Among 14 crystals that contain sulfur, which one has a density close to 6.72 g/cm³? We accept anything within 0.10 g/cm³. Each run is a PET-MAD-S 1.6 calculation in UPET.

Each candidate comes with a known mean atomic mass. The table shows these values.

| candidate | mean atomic mass (u) |
|---|---|
| Au2SiPbS4 (I222) | 94.68 |
| NaReS4 (I4_1/amd) | 56.24 |
| Cd4TeS3 (Cm) | 84.18 |
| GePb3S4 (P4/mmm) | 102.81 |
| CuGeAsS (R3m) | 60.79 |
| Zn2PbSeS2 (P3m1) | 80.18 |
| V3Cu2TeS6 (P-62m) | 49.99 |
| CuAgHgGeS4 (I-4) | 71.61 |
| ReMoTe2S2 (Imm2) | 100.25 |
| Sn5Te3S2 (I4/mmm) | 104.05 |
| Pt4Te3SeS4 (R3m) | 114.19 |
| LiLu4CuAg2S8 (Cm) | 77.66 |
| Cd6SeS5 (P3m1) | 76.14 |
| Ga2TeS (Fmmm) | 74.78 |

Among crystals that contain sulfur, earlier results link the two properties. A higher mean atomic mass mostly comes with a higher density. That guides the next choice.

We calculate Cd6SeS5 first and get 4.88 g/cm³.

We fell short. So we pick GePb3S4, which has a higher mean atomic mass of 102.81 u. The result is 6.74 g/cm³.

This is close enough to 6.72 g/cm³. So this crystal is the one we wanted.